The biaxial strain in the (001) plane required for a chosen volume per atom in RuO2 (rutile)

The problem is to find the biaxial strain in the (001) plane at which the volume per atom of RuO2 (rutile) reaches 10.070 Å³, within 0.030 Å³. Calculations with PBEsol in VASP are used to answer it. The admissible settings for a run are -3, -2, -1 and 0 %. No other values can be treated.

We begin at 0 %, which yields 10.286 Å³. We know from physics that stretching a crystal usually gives it more volume. With the present value too high, the appropriate next setting is −1 %, and the calculation there gives 10.155 Å³.

From a linear estimate based on the last two runs, the target should be reached at about −1.6 %. The run at −2 %, the nearest possible setting, gives 10.023 Å³. The search ends without a suitable setting. The results for −2 % and −1 %, which are adjacent settings, lie on either side of 10.070 Å³, yet neither is within the tolerance. Of the two, −2 % comes closest, giving 10.023 Å³. Interpolating linearly between them, one would reach the target at about −1.6 %.